### The formation energy across crystals that contain sulfur and how to hit a target

The aim here is to find, among 10 crystals that contain sulfur, one with a formation energy of −0.216 eV/atom to within 0.030 eV/atom. Each candidate is calculated in turn using vdW-DF-cx in VASP 6.6.1. The table below summarizes what earlier calculations give for the volume per atom of each candidate.

\begin{tabular}{lr}
\hline
candidate & volume per atom (Å³) \\
\hline
GeSb2Te3S (R3m) & 28.1 \\
Na2Se2S (Cmc2\_1) & 23.5 \\
Mo2SeS3 (P3m1) & 18.2 \\
Na2S3 (Cmc2\_1) & 20.9 \\
WS2 (R3m) & 17.7 \\
NbWS4 (P-6m2) & 18.3 \\
HgPbS2 (P-4m2) & 30.3 \\
Na4Se5S (Cm) & 23.9 \\
CdSnS2 (P4/mmm) & 21.8 \\
Na4SeS5 (Cm) & 21.3 \\
\hline
\end{tabular}

For crystals that contain sulfur, a larger volume per atom has mostly gone along with a higher formation energy in earlier results. That trend guides which candidate to try.

We begin with NbWS4, whose formation energy comes out as −1.064 eV/atom.

The value falls short, so we move to HgPbS2, with a larger volume per atom of 30.3 Å³, and obtain −0.228 eV/atom.

So this crystal is the one sought, found in two runs.